For AlGa4InN6 (Cmmm), the question is which strain along [001] under uniaxial stress gives a density of 7.179 g/cm³ within 0.004 g/cm³. Each run is an HSE06 calculation in the unnamed plane-wave code. The entries for this crystal cover -1.6, -0.8, 0, +0.8 and +1.6 % and no other settings.

The search begins at 0 % with a result of 7.160 g/cm³. So far the value is too low. It is known that stretching a crystal usually lowers its density. Accordingly -1.6 % is tried next and yields 7.199 g/cm³.

A linear estimate through the last two points gives about -0.78 %, so the next run is at -0.8 %. It yields 7.180 g/cm³. This is within the tolerance of the target, and the search ends after three runs.